The aim is a density of 5.705 g/cm³ for Ga3In2As5 (C2), with a tolerance of 0.100 g/cm³. The required share of As replaced by N is located by a series of PET-MAD-S 1.6 calculations in UPET. The settings considered here are restricted to 0, 40, 60, 80 and 100 %.

An initial run is made at 100 % and results in 6.543 g/cm³. The first calculation used the setting at one end of the range and gave a value above the target. The search was accordingly restricted to the remaining side, where 80 % yielded 6.376 g/cm³. The previous step fell short in the right direction. The next run is therefore made at 60 %, giving 6.170 g/cm³. A straight line through the last two runs reaches the target at about 15 %. The nearest available setting, 0 %, gives 5.414 g/cm³. From a straight line through the two most recent results, the target is expected at about 23 %. The run is made at 40 %, the nearest available setting, and gives 5.941 g/cm³. The results for 0 % and 40 % lie on either side of 5.705 g/cm³, and no other settings are available between them. Since both miss the tolerance, the search is concluded without success. The closer result, 5.941 g/cm³, belongs to 40 %, and a linear estimate places the target near 22 %.